# Finding the biaxial strain in the (001) plane that gives Ti3Au (Pm-3n) the wanted mean nearest-neighbour distance

Which biaxial strain in the (001) plane gives Ti3Au (Pm-3n) a mean nearest-neighbour distance of 2.596 Å, within 0.001 Å? Calculations with PBEsol in VASP will tell us. Here the choice is fixed in advance: a run is possible at -0.8, 0, +0.8 and +1.6 % and at no other setting.

We start at 0 % and get 2.593 Å. With the value too low, and given that stretching a crystal usually moves its atoms apart, the next setting to try is +0.8 %. It gives 2.594 Å. Right direction, but not far enough yet. Next is +1.6 %, further along, with 2.596 Å. Close enough to 2.596 Å, and the search ends after three runs.